# Screening crystals of space group I-4 for band gap

Calculations with PBEsol in VASP determine the band gap of 12 crystals of space group I-4, one at a time, until one comes to 1.14 eV, within 0.10 eV.

Below is the mean nearest-neighbour distance of each candidate, taken from earlier calculations.

| candidate | mean nearest-neighbour distance (Å) |
|---|---|
| KLaAu4O8 | 2.0860 |
| SrCaTiPbO6 | 2.0811 |
| GaCdSbS4 | 2.3778 |
| LiSnBO4 | 1.6186 |
| CuAgHgSnSe4 | 2.4806 |
| Pb9C | 2.7209 |
| CdAg2SiSe4 | 2.4214 |
| CaAl2Se4 | 2.4713 |
| LiGeBO4 | 1.5908 |
| Si5SnN8 | 1.7568 |
| MgIn2GeN4 | 1.9738 |
| Cu2GeSnP4 | 2.2880 |

Earlier data on crystals of space group I-4 show that the band gap is mostly smaller where the mean nearest-neighbour distance is larger. This holds for crystals of space group I-4 and directs the search. Cu2GeSnP4 comes first and gives a band gap of 0.00 eV. This is too low, so a crystal with a smaller mean nearest-neighbour distance is next: SrCaTiPbO6, at 2.0811 Å. It gives 1.79 eV. A straight line through the last two results puts the target at a mean nearest-neighbour distance of about 2.1562 Å. KLaAu4O8 comes nearest among those left, at 2.0860 Å, and gives 1.52 eV. Over three runs, no crystal with the wanted mean nearest-neighbour distance was found. The rule guiding the search, together with the results, puts this value between 2.0860 Å and 2.2880 Å. None of the untried candidates lies in that interval. KLaAu4O8 came closest, at 1.52 eV.